We looked for a crystal among 14 crystals of two elements whose density is 4.80 g/cm³, with a tolerance of 0.30 g/cm³. Each candidate was calculated in turn with PBE in the unnamed plane-wave code. The table below lists the mean atomic mass of each candidate, which we already know.

\begin{tabular}{lr}
\hline
candidate & mean atomic mass (u) \\
\hline
Pd4Pt (P6/mmm) & 124.15 \\
SiB6 (Pm-3m) & 13.28 \\
Mg3Hf (Pmm2) & 62.85 \\
Mo2Sn (Immm) & 103.54 \\
CaF2 (R-3m) & 26.02 \\
GaN (NiAs type) & 41.87 \\
CaC (P4/mmm) & 26.04 \\
Nb3Sn (P6\_3/mmc) & 99.36 \\
BaBr3 (P6\_3/mmc) & 94.26 \\
MnS (R-3m) & 43.50 \\
PbS (NiAs type) & 119.63 \\
Si2C3 (P-6m2) & 18.44 \\
TiAl5 (P2/m) & 30.46 \\
PtW2 (R-3m) & 187.59 \\
\hline
\end{tabular}

Previous results for crystals of two elements suggest that the mean atomic mass and the density tend to rise together: a higher mean atomic mass mostly means a higher density. We let this guide our choice.

First we calculated CaC: 2.85 g/cm³. This is too low, so next we tried a crystal with a higher mean atomic mass: MnS, whose mean atomic mass is 43.50 u. It gives 3.93 g/cm³. Following a straight line through the last two points, the target should be at a mean atomic mass of roughly 57.56 u. Mg3Hf (62.85 u) is the closest remaining candidate, and it gives 4.79 g/cm³. This matches 4.80 g/cm³ within the tolerance, so the search is over.